### The formation energy of crystals of space group Cm: a screening study

Here the question is which of 12 crystals of space group Cm reaches a formation energy of -0.4391 eV/atom, give or take 0.0800 eV/atom. The formation energy is computed for one candidate at a time, with SevenNet-0 in SevenNet.

Each candidate is listed with its mean atomic mass, which is known beforehand.

| candidate | mean atomic mass (u) |
|---|---|
| InAlN2 | 42 |
| YScB2N4 | 26 |
| Al5Ga3SbP7 | 43 |
| Mg2Zn3O5 | 32 |
| Mg3Zn3Cd2O8 | 39 |
| TaNbAsP | 95 |
| MgCd4Se2S3 | 73 |
| Cd3Pb3Te3SeS2 | 124 |
| Zn2Ga2CdGeO8 | 42 |
| Al2Ga2SiO8 | 27 |
| Mg2Al3InO8 | 27 |
| Zn2CuO3 | 40 |

We can use a trend from earlier results for crystals of space group Cm: those with a higher mean atomic mass mostly show a higher formation energy. The search begins with MgCd4Se2S3, for which the formation energy is -0.6512 eV/atom. The value is too low. TaNbAsP, whose mean atomic mass is higher at 95 u, comes next and gives -0.7432 eV/atom. This goes against the rule: TaNbAsP is further from the target, not closer. The mean atomic mass evidently does not decide everything, and the search goes on. Because the last result is too low, the next choice is Cd3Pb3Te3SeS2, a crystal with a higher mean atomic mass (124 u). It gives -0.4432 eV/atom. That is within the tolerance, so the search ends with this crystal.